Target: a volume per atom of 23.12 Å³ for NaMgAs (P4/nmm), within 0.06 Å³. Setting varied: biaxial strain in the (001) plane. Method: PET-OMat-S in UPET. Only the settings -2, -1, 0, +1 and +2 % can be used here, so any value in between has to be judged from these runs.

Starting at +2 %, we obtain 24.05 Å³.
The current value is too high, and stretching a crystal usually gives it more volume. This points to 0 % as the next setting. The run gives 23.42 Å³.
A straight line through the last two runs reaches the target at about -1.0 %. The nearest available setting is -1 %, which gives 23.09 Å³.
That result is close enough to the target, and the search ends.